**Finding the pressure that gives ZrTiO4 (P-4m2) a chosen volume per atom**

This section describes a search for the pressure that brings the volume per atom of ZrTiO4 (P-4m2) to 10.483 Å³, within a tolerance of 0.020 Å³. All runs used PET-MAD-S 1.6 in UPET 0.3.1. The setting can take only the values 0, 2, 4 and 6 GPa, and no other values were available for the calculations.

We started at 0 GPa, which gives 10.615 Å³.

Our value is too high. We know that pressure lowers the volume per atom, so the next setting to try is 4 GPa, and it yields 10.381 Å³.

A straight line through the last two runs reaches the target at about 2.3 GPa. The nearest available setting is 2 GPa, which gives 10.493 Å³.

With this, the target of 10.483 Å³ is met within the tolerance, and the search is finished after three runs.